Searching crystals of four elements for a wanted density

Which of 13 crystals of four elements has a density of 8.71 g/cm³, within 0.20 g/cm³? To answer this, we run PBEsol calculations in Quantum ESPRESSO, one candidate at a time. The table below lists the known mean atomic mass of each candidate.

```
candidate	structure	mean atomic mass (u)
AlGaIn2Sb4	I-42m	101.7
HfTi2CN2	P3m1	52.4
ZrTiNb4Si12	P2	47.1
Ti2NbW3C6	C2/m	67.7
InBAsN	R3m	53.6
NbSnPb2O6	P4/mmm	72.2
Sr2ZrHfO6	Pmna	54.1
MgZrInIr	F-43m	105.6
Hf2Ti3CN4	I4mm	56.9
LiTi2AlO6	Pmm2	22.6
Nb2RuWO8	Pmmm	49.9
Hf2CrCN2	I4/mmm	74.8
Sr2HfTiO6	P4/m	49.8
```

Earlier results show a trend for crystals of four elements. When their mean atomic mass is higher, their density is mostly higher as well, so I let this guide the choice.

Our first calculation treats HfTi2CN2 and gives a density of 8.47 g/cm³. Because the result is too low, we move to a higher mean atomic mass and choose Sr2ZrHfO6 (54.1 u). Its result is 6.60 g/cm³. Against the rule of thumb, Sr2ZrHfO6 takes us further from the target. The mean atomic mass alone does not decide the outcome, and we go on. Since the last value is too low, the next candidate is NbSnPb2O6, with a higher mean atomic mass of 72.2 u. We obtain 8.83 g/cm³. This matches 8.71 g/cm³ within the tolerance, so the search ends here after three runs.